Adjusting the biaxial strain in the (010) plane to reach a target mean nearest-neighbour distance in Zn2Cd4Te5Se (Pmm2)

The question was at which biaxial strain in the (010) plane the mean nearest-neighbour distance of Zn2Cd4Te5Se (Pmm2) comes to 2.732 Å, within 0.001 Å. I answered it by calculations with r2SCAN in VASP. Please keep in mind that the runs are restricted to 0, +0.8, +1.6 and +2.4 %.

At +1.6 %, the first calculation gave 2.725 Å.

With the result too low, I relied on the fact that stretching a crystal usually moves its atoms apart. That points towards +2.4 %, which gave 2.732 Å. With this result the target is met within the tolerance, after two runs.